Adjustment of the lattice parameter a of Ce2ZrCoO6 (Fm-3m) by variation of the pressure

For Ce2ZrCoO6 (Fm-3m), the pressure is to be found at which the lattice parameter a comes to 7.792 Å, with a tolerance of 0.008 Å. The runs are done with PBE in the unnamed code. Only the settings 0, 3, 6, 9 and 12 GPa can be used for the runs.

First, 0 GPa is tried. This gives 7.955 Å.

It is known that pressure usually shortens the lattice parameters. With the current value too high, the search was therefore moved to 3 GPa, which gave 7.909 Å.

About 10.6 GPa is obtained as a linear estimate from the last two runs. 12 GPa is the nearest setting available, and 7.788 Å is found there.

7.788 Å at 12 GPa is within the tolerance, so the target is met.

The runs are summarised below in the order in which they were made.

| pressure (GPa) | a (Å) |
|---|---|
| 0 | 7.955 |
| 3 | 7.909 |
| 12 | 7.788 |